This search covers 9 crystals that contain hafnium. It looks for a density of 9.6 g/cm³, within 0.2 g/cm³. Each run is a PW91 calculation in Quantum ESPRESSO for a single candidate.

The candidates and their known mean atomic masses are as follows.

```
candidate,structure,mean atomic mass (u)
ZrHfNbN3,P3m1,67.44
HfN,WC type,96.25
HfTaCN,P4/mmm,96.36
Hf4C3N,Pm-3m,95.50
ZrHfCN,P4/mmm,73.93
Hf3N4,I-43d,84.50
HfN,rock salt,96.25
HfC,zinc blende,95.25
HfWN,P3m1,125.45
```

Earlier results cover crystals that contain hafnium. Within this group, the density is mostly higher when the mean atomic mass is higher. This trend guides the next choice.

1. The first candidate is Hf3N4. Its density comes out as 9.0 g/cm³.
2. The last result is too low. A crystal with a higher mean atomic mass is next. This is HfC, with a mean atomic mass of 95.25 u. It gives 9.8 g/cm³.

The tolerance is met. This crystal is the result of the search.